Finding the share of Fe replaced by Ru that gives FeCoNi2 (R3m) a target lattice parameter a

For FeCoNi2 (R3m), we search for the share of Fe replaced by Ru that gives a lattice parameter a of 4.2625 Å within 0.0060 Å, using PBEsol in VASP. A run is possible at 0, 33.3, 66.7 and 100 %, and at no setting in between or beyond.

We start at 0 % and obtain 4.2519 Å. The search opens at the extreme setting, and the result falls short of the target. Settings on one side are all that is left, and the next run, at 33.3 %, yields 4.2805 Å. No setting meets the target. The results at 0 % and 33.3 %, two neighbouring settings, bracket 4.2625 Å, but neither lies within the tolerance. The closest is 0 %, with 4.2519 Å, and a straight line between the two results reaches the target at about 12 %.